This entry searches 10 crystals that contain copper for a transverse speed of sound of 1.958 km/s within 0.050 km/s, calculating one candidate at a time by PET-MAD-S 1.6 in UPET 0.3.1. Earlier calculations give the following values of volume per atom for the candidates.

```json
[
  {"candidate": "Al3Cu", "structure": "Cu3Au type", "volume per atom (Å³)": 14.5},
  {"candidate": "MgCu2GeTe4", "structure": "I-4", "volume per atom (Å³)": 28.5},
  {"candidate": "Cu2GeTe3", "structure": "Imm2", "volume per atom (Å³)": 26.9},
  {"candidate": "CaCuAs", "structure": "I4_1md", "volume per atom (Å³)": 20.2},
  {"candidate": "CuPtIrRu", "structure": "P3m1", "volume per atom (Å³)": 13.9},
  {"candidate": "ZnCdCu4Sn2S8", "structure": "C2", "volume per atom (Å³)": 20.5},
  {"candidate": "CuPSe", "structure": "Pnma", "volume per atom (Å³)": 19.4},
  {"candidate": "Al3CuPt", "structure": "P3m1", "volume per atom (Å³)": 15.4},
  {"candidate": "Zn4In2CuAgSe8", "structure": "Amm2", "volume per atom (Å³)": 24.4},
  {"candidate": "GaCuSeS", "structure": "P3m1", "volume per atom (Å³)": 20.6}
]
```

For crystals that contain copper, earlier results show that a lower transverse speed of sound mostly comes with a larger volume per atom. This guides my choice among the candidates. For CuPtIrRu, the first candidate, the result is 2.530 km/s. Since the result lies above the target, I choose a candidate with a larger volume per atom. It is CuPSe (19.4 Å³), and the result is 2.528 km/s. The value exceeds the target. Next comes Zn4In2CuAgSe8, with a larger volume per atom of 24.4 Å³, and it gives 2.009 km/s. Too high. I therefore pick Cu2GeTe3, whose volume per atom is larger at 26.9 Å³, and obtain 1.939 km/s. With 1.939 km/s, Cu2GeTe3 meets the target of 1.958 km/s. The search took four runs.